# The number of layers at which ZrSeS (P3m1) reaches a target band gap

For ZrSeS (P3m1), we search for the number of layers at which the band gap equals 0.488 eV within 0.009 eV. All runs use PBE+D3(BJ) in GPAW 26.7.0. Runs are possible at 1, 2, 3 and 5 layers, and at no other setting.

We start at 2 layers and obtain 0.527 eV. This exceeds the target, and one point cannot tell the direction. A second run at 5 layers gives 0.443 eV.

The target lies between the results at 2 layers and 5 layers, so we run at 3 layers, between them. It gives 0.483 eV. The result meets the target 0.488 eV within the tolerance, and we stop here after three runs.